We want the pressure at which TiMnO3 (R3c) has a lattice parameter a of 5.2331 Å, to within 0.0040 Å. The runs use PET-OMat-S in UPET. The available settings are 0, 2.5, 5, 7.5 and 10 GPa. There are no runs at any other setting.

Starting point: 0 GPa, which gives 5.2558 Å. Current value: too high. The physics says that pressure usually shortens the lattice parameters, so the next setting is 2.5 GPa, and it yields 5.2344 Å. Inside the tolerance. The search finishes after two runs.